Using r2SCAN in the unnamed plane-wave code, I searched for the share of Cu replaced by Zn at which SrCu5 (P6/mmm) has a formation energy of -0.2270 eV/atom, to within 0.0090 eV/atom. The available runs cover 0, 40, 60, 80 and 100 % and nothing in between.

My first calculation is at 60 %. It gives -0.1766 eV/atom. That is too high, and one run does not tell me which way to go, so I try 80 % next. It gives -0.2030 eV/atom. The linear estimate from the last two points is 98 %. I take 100 % as the nearest available setting. It gives -0.2276 eV/atom. This lies close enough to the target of -0.2270 eV/atom, and I stopped after three runs.

For reference, here are all the runs from this entry, in the order they were made.

\begin{tabular}{lr}
\hline
share replaced (\%) & formation energy (eV/atom) \\
\hline
60 & -0.1766 \\
80 & -0.2030 \\
100 & -0.2276 \\
\hline
\end{tabular}